Finding the share of Zn replaced by Mg that gives ZnO (zinc blende) a chosen density

The task is to find the share of Zn replaced by Mg at which ZnO (zinc blende) has a density of 2.702 g/cm³, within 0.100 g/cm³. Calculations with PBE, run in Quantum ESPRESSO, provide the answer. The available runs cover 0, 25, 50, 75 and 100 % and nothing in between.

We start at 25 % and obtain 4.807 g/cm³.

That is too high, and a single run does not show which way to go, so a second run follows at 50 %. It gives 4.125 g/cm³.

The result is closer, but not yet at the target, so we continue to 75 % and get 3.430 g/cm³.

The value moved toward the target without reaching it. Going further on, to 100 %, gives 2.729 g/cm³.

This result falls inside the tolerance, and the search stops here.